A crystal with a set ionisation energy among films with (001) faces

Looking among 9 films with (001) faces for an ionisation energy of 7.524 eV within 0.100 eV. Ionisation energy is calculated for one candidate at a time, with PBEsol in Quantum ESPRESSO 7.5. The band gap of each candidate is known from earlier calculations.

```
candidate     crystal structure    film  band gap (eV)
Ta2O5(001)                 C2/c  10.7 Å           2.68
KSbF6(001)                Fm-3m   4.5 Å           5.48
CaCl2(001)                 Pnnm  10.3 Å           5.06
BiPO4(001)                 Cmcm   3.6 Å           3.07
ZrO2(001)                P2_1/c   7.8 Å           3.88
ZrS2(001)                P2_1/c   6.2 Å           1.21
GaN(001)              rock salt   8.4 Å           0.32
Mg4ZnO5(001)               Immm   7.5 Å           1.58
RbTcO4(001)              I4_1/a   9.8 Å           3.61
```

For films with (001) faces, earlier results link a larger band gap mostly to a higher ionisation energy, which guides the next choice. The first candidate, KSbF6(001), gives 9.385 eV. To bring the result down, BiPO4(001) was tried, having a smaller band gap of 3.07 eV. It gives 7.086 eV. Linear estimate from the last two results: band gap about 3.53 eV. Closest remaining is RbTcO4(001), at 3.61 eV, giving 7.537 eV. 7.537 eV for RbTcO4(001) meets the target of 7.524 eV, after three runs.